Here the aim is to find, among 10 nitrogen vacancies, one with a defect formation energy of 1.57 eV, within 0.10 eV. The calculations use PBEsol in GPAW and cover one candidate at a time. For each candidate, the maximum shift of a host atom is already known from earlier calculations. The following table gives these values.

```
candidate  crystal structure                                               defect  max. shift of a host atom (Å)
ZnSiN2                   R3m           N vacancy (next to 1 Si), cell of 27 atoms                            0.3
SiGe5N8                   Pm            N vacancy (site 2 of 8), cell of 27 atoms                            0.3
Si3N4                   P31c            N vacancy (site 3 of 4), cell of 27 atoms                            0.2
Ca2IN                   R-3m                          N vacancy, cell of 27 atoms                            0.2
YMo4N5                P4/mmm            N vacancy (4-fold site), cell of 29 atoms                            0.3
Ti2SnCN2                P3m1           N vacancy (next to 6 Ti), cell of 23 atoms                            0.1
Si3Ge3N8                  R3           N vacancy (next to 3 Si), cell of 27 atoms                            0.1
Ge3Sn3N8                 P-6  N vacancy (next to 2 Ge and 1 Sn), cell of 27 atoms                            0.5
ScCu2IN2               P-6m2                          N vacancy, cell of 23 atoms                            0.5
Al5InN6                   R3            N vacancy (site 4 of 4), cell of 23 atoms                            0.0
```

Earlier work on nitrogen vacancies gives a rule. A larger maximum shift of a host atom mostly means a lower defect formation energy. The search follows this rule.

The search begins with the N vacancy in Al5InN6, which gives 5.81 eV.

The value is too high. So the search moves to a larger maximum shift of a host atom. The next candidate is the N vacancy in ZnSiN2 (0.3 Å), which gives 1.86 eV.

The result is too high. The next candidate is the N vacancy in Ge3Sn3N8, with a larger maximum shift of a host atom of 0.5 Å. It gives 1.63 eV.

That matches the target. No further crystal needs to be checked.